The aim was a lattice parameter c of 3.1718 Å for NbVS4 (Cmmm), with a tolerance of 0.0040 Å, reached by varying the pressure. All runs were done in Quantum ESPRESSO at the PBEsol level. Runs were available for 0, 2, 4 and 8 GPa, and only for these.

The search began at 0 GPa, which gave 3.2159 Å.
4 GPa was run next and gave 3.1745 Å. It lay on the side indicated by physics, since pressure usually shortens the lattice parameters and the value so far had been too high.
The result lay within the tolerance of the target, so no further runs were made.